Objective: identify which of 12 crystals that contain titanium has a formation energy of -3.483 eV/atom, within 0.100 eV/atom. The formation energy is calculated with r2SCAN in the unnamed code, one candidate at a time.

Known mean nearest-neighbour distances of the candidates, from earlier calculations, are as follows.

```
candidate	mean nearest-neighbour distance (Å)
Ti6CN5 (Cmmm)	2.113
TiTa3C4 (Pmmm)	2.204
Ti2Pd (I4/mmm)	2.732
Ba2SrTi3O9 (Cmmm)	2.139
Ti3Al2W3 (R32)	2.568
Zr3TiRe8 (P3m1)	2.730
ZrHfTi4N6 (C2/m)	2.156
TiNbCN (R3m)	2.160
TiCoSi (P-62m)	2.398
ZrHfTi2O8 (Pmm2)	1.976
Ca2TiPtO6 (I4/m)	2.039
TiTaSi (P4/nmm)	2.604
```

Among crystals that contain titanium, mean nearest-neighbour distance and formation energy mostly rise together in earlier results: a larger mean nearest-neighbour distance goes with a higher formation energy. The search uses this. First run: Ti2Pd, giving -0.467 eV/atom. The last value is too high. Moving to a smaller mean nearest-neighbour distance, the next candidate is Ca2TiPtO6, with 2.039 Å. It gives -2.568 eV/atom. Since the value exceeds the target, ZrHfTi2O8 is chosen next for its smaller mean nearest-neighbour distance of 1.976 Å. Result: -3.422 eV/atom. This crystal satisfies the requirement, so no further candidates are checked. Total: three runs.